This search runs through 10 crystals that contain silicon, one B3LYP calculation in the unnamed code at a time, until a band gap of 1.2 eV, within 0.2 eV, turns up. We take the structures as relaxed with PBE and do not relax them again.

We already know the mean atomic mass for all candidates. Here are the values.

```json
[
  {"candidate": "SiC", "structure": "zinc blende", "mean atomic mass (u)": 20},
  {"candidate": "SiO2", "structure": "I4_1/amd", "mean atomic mass (u)": 20},
  {"candidate": "Y2Si2O7", "structure": "C2/m", "mean atomic mass (u)": 31},
  {"candidate": "SiO2", "structure": "rutile", "mean atomic mass (u)": 20},
  {"candidate": "Si6GeC7", "structure": "R3m", "mean atomic mass (u)": 23},
  {"candidate": "ScInSiGeO7", "structure": "P1", "mean atomic mass (u)": 34},
  {"candidate": "Si7Sn", "structure": "P-43m", "mean atomic mass (u)": 39},
  {"candidate": "Si2N2O", "structure": "Imm2", "mean atomic mass (u)": 20},
  {"candidate": "HfSi6C7", "structure": "R3m", "mean atomic mass (u)": 31},
  {"candidate": "SiO2", "structure": "P1", "mean atomic mass (u)": 20}
]
```

Earlier data on crystals that contain silicon suggest that the mean atomic mass and the band gap move apart: a higher mean atomic mass mostly comes with a smaller band gap. The choice of candidates follows this.

1. SiO2 (P1) goes first, with a band gap of 7.7 eV.
2. To bring the value down, we try Si7Sn, with a mean atomic mass of 39 u, which is higher. It returns 1.3 eV.

With that, the search finds its crystal and ends.